Finding the pressure that gives NaCl (rock salt) a chosen lattice parameter a

Calculations with SCAN in VASP 6.6.1 are used to find out at which pressure the lattice parameter a of NaCl (rock salt) equals 5.464 Å, within 0.020 Å. Only the following settings are available for runs: 0, 2, 4, 6 and 8 GPa.

At 0 GPa, the starting point, the result is 5.557 Å. At this stage the value is too high. Physics helps with the next step: pressure usually shortens the lattice parameters. We therefore choose 4 GPa, which gives 5.359 Å.

Drawing a straight line through the last two results, we expect the target near 1.9 GPa. We run at 2 GPa, the closest setting available, and obtain 5.455 Å. This is within the tolerance, so 2 GPa is our answer, with a value of 5.455 Å after three runs.

The following table gathers each run mentioned above, arranged in the order in which it was made.

```
pressure (GPa),a (Å)
0,5.557
4,5.359
2,5.455
```